# Screening crystals of four elements for a chosen minimum direct gap

The task: find which of 15 crystals of four elements reaches a minimum direct gap of 2.0 eV, within 0.1 eV, calculating one candidate at a time with LDA in CP2K. Earlier calculations give the volume per atom of each candidate:

| candidate | volume per atom (Å³) |
|---|---|
| Al2Ga3As3P2 (R3m) | 21.295 |
| Cd4PbTe4Se (R3m) | 34.102 |
| AlGaSbAs (P3m1) | 25.043 |
| Na2Mg2CS (P4mm) | 17.578 |
| Y2ScInN4 (R-3m) | 12.751 |
| ZnCdTeSe (P3m1) | 27.419 |
| Si5Ge2PbC4 (R3) | 14.108 |
| GaInCdO4 (Imma) | 12.415 |
| ScGaIn2N4 (P3m1) | 13.889 |
| GaIn2SbP2 (Imm2) | 25.671 |
| ZrTiPb2O6 (I4mm) | 12.948 |
| Al4Ga4P7N (Cm) | 18.583 |
| KLaTi2O6 (P4/mmm) | 11.503 |
| GaIn2AsP2 (P3m1) | 24.016 |
| ZnCd5SeS5 (P2) | 23.818 |

Among crystals of four elements, a larger volume per atom mostly goes with lower values of minimum direct gap, according to earlier results. The search uses this.

First comes GaIn2SbP2, which gives 0.3 eV.

The value is too low, so KLaTi2O6 is tried next for its smaller volume per atom of 11.503 Å³. It gives 2.0 eV.

That meets the target of 2.0 eV, and the search stops after two runs.